## Finding a target bulk modulus among crystals of space group Fm-3m that contain oxygen

Calculations in VASP with PBEsol give the bulk modulus of one candidate at a time. The search covers 15 crystals of space group Fm-3m that contain oxygen. The target is 207.04 GPa, within 5.00 GPa.

The volume per atom of every candidate is known from earlier calculations. Here they are.

| candidate | volume per atom (Å³) |
|---|---|
| Sr2NiMoO6 | 11.926 |
| Ba2ZrSnO6 | 14.300 |
| Ca2TiMnO6 | 10.752 |
| Sr2ZrSnO6 | 13.749 |
| Sr6GeO8 | 16.593 |
| NaTi2BiO6 | 11.454 |
| Ba2TiMnO6 | 12.027 |
| Ca6SiGeO2 | 20.374 |
| Ba2MnTeO6 | 13.618 |
| Ba2MgTeO6 | 13.301 |
| LaAl2BiO6 | 10.656 |
| K2TaPO6 | 10.495 |
| Ba2NaBrO6 | 13.546 |
| Sr6ZrO8 | 17.138 |
| BaCaHf2O6 | 13.894 |

For crystals of space group Fm-3m that contain oxygen, earlier results help. When the volume per atom is larger, the bulk modulus is mostly lower. The choice follows this trend. For Ba2MgTeO6, the first candidate, the calculation gives 125.21 GPa. This falls short. A smaller volume per atom should help, so K2TaPO6 is tried. Its volume per atom is 10.495 Å³, its result 220.28 GPa. The linear estimate is a volume per atom of about 10.886 Å³. Nearest among the rest is Ca2TiMnO6, with 10.752 Å³. Its result is 195.70 GPa. Below target, so the search turns to a smaller volume per atom. LaAl2BiO6 has 10.656 Å³ and gives 206.43 GPa. That is close enough to 207.04 GPa. The search ends after four runs.